I want to find the biaxial strain in the (001) plane at which Li2O (antifluorite) has a mean nearest-neighbour distance of 1.9442 Å, within 0.0020 Å. For this I use PBE+D3 in CP2K. Runs are possible at -3, -2, -1 and 0 %, and at no other settings.

I begin at 0 %, which gives 1.9800 Å. So far the result is too high, and I know that stretching a crystal usually moves its atoms apart. That points me to −1 %. It gives 1.9679 Å.

A linear estimate based on the last two runs points to about −3.0 %. At −3 %, the nearest available setting, the result is 1.9442 Å. That is within the tolerance, so I stop here.